## Finding the biaxial strain in the (0001) plane that gives MoS2 (P6_3/mmc) the wanted effective electron mass

At which biaxial strain in the (0001) plane does the effective electron mass of MoS2 (P6_3/mmc) come to 0.537 mₑ, within 0.006 mₑ? Calculations with PBE+SOC in GPAW answer this. Before these calculations, the structures had been relaxed with another method, PBE+D3(BJ). Runs can only be set up at the following settings: -1.6, -0.8, 0 and +0.8 %.

A first calculation at 0 % yields 0.587 mₑ. This is too high, and a single run does not show which way to go, so a second run is made at -0.8 %. It gives 0.554 mₑ.

The last step went the right way but not far enough, so the next run is at -1.6 %. It gives 0.525 mₑ. No setting meets the tolerance. The target of 0.537 mₑ lies between the results for -1.6 % and -0.8 %, two neighbouring settings, but neither is close enough. The closer one is -1.6 %, with 0.525 mₑ. A straight line between the two results reaches 0.537 mₑ at about -1.27 %.